At which biaxial strain in the (0001) plane does the strain normal to the plane of MgZn5O6 (P3m1) reach −2.2 %, to within 0.2 %? Calculations with PBEsol in VASP 6.6.1 answer the question. The available runs cover -2, -1, +1 and +2 % and nothing in between.

The first run, at +1 %, gives −1.0 %. It is known that a crystal that is stretched in a plane usually gets thinner across it. With the current value too high, the search moves to +2 % and obtains −2.2 %. With the target reached within the tolerance, no further runs are needed. In total the search took two runs.